We want to find the biaxial strain in the (0001) plane at which NaRhO2 (R-3m) has a band gap of 1.11 eV, give or take 0.01 eV. The runs use PBEsol in Quantum ESPRESSO 7.5. Only the settings 0, +1, +2 and +3 % can be computed, and the search is restricted to these values.

We start at 0 % and obtain 1.19 eV.

Because the first run already sat at the end of the range and came out too high, every remaining setting lies on one side of it. We therefore continued with +1 % and obtained 1.11 eV. With this result inside the tolerance, the search is complete. It took two runs in total.